Target density of states near the Fermi level among crystals of space group P-6m2

Among 12 crystals of space group P-6m2, one with a density of states near the Fermi level of 0.610 states/eV per atom ± 0.040 states/eV per atom is to be found. WC calculations in GPAW are made for one candidate at a time. Prior to these calculations, the structures were relaxed with r2SCAN. The table below gives the known mean atomic mass of every candidate.

<table>
<tr><th>candidate</th><th>mean atomic mass (u)</th></tr>
<tr><td>Zn3AlAs2P</td><td>57.71</td></tr>
<tr><td>Zn3TlAs2P</td><td>83.05</td></tr>
<tr><td>NbCu6Mo</td><td>71.27</td></tr>
<tr><td>Hf2NbMoN4</td><td>75.23</td></tr>
<tr><td>Hf2TaNbN4</td><td>85.86</td></tr>
<tr><td>In2CdGeO6</td><td>51.07</td></tr>
<tr><td>ZnSiN2</td><td>30.37</td></tr>
<tr><td>NbCo6Mo</td><td>67.81</td></tr>
<tr><td>Zn3GaAs2P</td><td>63.81</td></tr>
<tr><td>In2CdSnO6</td><td>55.68</td></tr>
<tr><td>Sc2TlP3</td><td>64.54</td></tr>
<tr><td>TiTaCu2</td><td>88.98</td></tr>
</table>

The candidates were chosen with the help of a trend seen in earlier results for crystals of space group P-6m2: where the mean atomic mass is higher, the density of states near the Fermi level is mostly higher as well. In2CdSnO6 is calculated first, and its density of states near the Fermi level comes out as 0.094 states/eV per atom. Too low a value is found, so the search moves to a higher mean atomic mass. For Hf2TaNbN4, with 85.86 u, 0.345 states/eV per atom is obtained. The value lies below the target, and a candidate with a higher mean atomic mass is taken: TiTaCu2 (88.98 u), which gives 1.005 states/eV per atom. Search outcome: no match. According to the guiding rule and the values computed so far, the wanted crystal should have a mean atomic mass in the range 85.86 u to 88.98 u. No candidate left untested falls within this range. The closest value, 0.345 states/eV per atom, was given by Hf2TaNbN4.